## Finding the biaxial strain in the (0001) plane that gives GaAlN2 (P3m1) a target birefringence

We looked for the biaxial strain in the (0001) plane that brings the birefringence of GaAlN2 (P3m1) to 0.0435 (tolerance 0.0010), calculating with PBEsol in VASP 6.6.1. Only -1, -0.5, 0, +0.5 and +1 % can be used as settings for the runs.

Starting at -1 %, we obtain 0.0508. Starting from an extreme setting gave a value above the target. That leaves only the settings on one side, and 0 % comes next, at 0.0374. Drawing a straight line through the last two results suggests about -0.46 %. The nearest setting we can use is -0.5 %, giving 0.0441. This is close enough to 0.0435, and the search ends after three runs.